The density of TaW2MoS8 (P-6m2) as a function of biaxial strain in the (0001) plane

At which biaxial strain in the (0001) plane does the density of TaW2MoS8 (P-6m2) come to 6.99 g/cm³, within 0.01 g/cm³? We answer this with calculations using PBE+D3(BJ) in GPAW. Only the settings -1, -0.5, 0, +0.5 and +1 % were available for the calculations.

At +1 %, the first calculation gives 6.93 g/cm³.

The value so far is too low. Since stretching a crystal usually lowers its density, the next setting should lie on the side that corrects this, so we try +0.5 %, which gives 6.99 g/cm³.

That is close enough to the target of 6.99 g/cm³, and the search stops after two runs.